## Search over share of Te replaced by S for a wanted maximum zone-centre vibration frequency in ZnTe (zinc blende)

At which share of Te replaced by S does the maximum zone-centre vibration frequency of ZnTe (zinc blende) reach 240 cm⁻¹, within 5 cm⁻¹? Answered by PBE calculations in VASP. Choice of setting is restricted to 0, 25, 50, 75 and 100 %.

Beginning at 50 %: 254 cm⁻¹.

Too high. A second run at 0 % shows which way to go. It gives 168 cm⁻¹.

The target lies between the results at 0 % and 50 %, so next is 25 %: 241 cm⁻¹.

This lies within tolerance. No further runs are needed.

For exactly 240 cm⁻¹, interpolation between runs gives about 24.7 %.

Below is every run from this text, in run order.

| share replaced (%) | max. vibration at Γ (cm⁻¹) |
|---|---|
| 50 | 254 |
| 0 | 168 |
| 25 | 241 |